# Progress on matching a set defect formation energy among point defects in crystals that contain nitrogen

The question for this part of the work was which of 9 point defects in crystals that contain nitrogen reaches a defect formation energy of -2.7 eV, within 0.4 eV. We answered it with SevenNet-l3i5+D3(BJ) calculations in SevenNet 0.13.0, one candidate after another.

As a starting point, the outward shift of the neighbours of each candidate, obtained in earlier calculations, is given in the table below.

| candidate | crystal structure | defect | mean outward shift of neighbours (Å) |
|---|---|---|---|
| InAlN2 | I-42d | Al-on-In antisite, cell of 32 atoms | -0.2 |
| Ge3N4 | P31c | N vacancy (site 2 of 4), cell of 27 atoms | -0.2 |
| AlGaIn2N4 | P3m1 | Al-on-Ga antisite, cell of 32 atoms | -0.1 |
| Y3Sc4InN8 | Pmmm | Y vacancy (site 2 of 3), cell of 31 atoms | 0.1 |
| YSc3InN5 | Imm2 | Sc vacancy (site 2 of 3), cell of 29 atoms | 0.2 |
| Hf3Si3N8 | R3 | N vacancy (next to 2 Si), cell of 27 atoms | -0.1 |
| Zr2N2O | P2_1/m | O vacancy, cell of 39 atoms | -0.1 |
| SiGe4SnN8 | P1 | N vacancy (site 2 of 8), cell of 27 atoms | -0.1 |
| Si3Sn3N8 | C2 | Sn vacancy (site 2 of 2), cell of 27 atoms | -0.1 |

Within point defects in crystals that contain nitrogen, earlier results show the outward shift of the neighbours and the defect formation energy rising together for the most part, with a larger outward shift of the neighbours mostly meaning a higher defect formation energy, and this informed the order of the search.

1. A first calculation, for the N vacancy in Hf3Si3N8, yielded a defect formation energy of 4.4 eV.
2. This is too high, so we turned next to a crystal with a smaller outward shift of the neighbours, namely the Al-on-In antisite in InAlN2, whose outward shift of the neighbours is -0.2 Å. It gave -2.5 eV.

With this result the sought crystal had been found, and no further candidates were examined.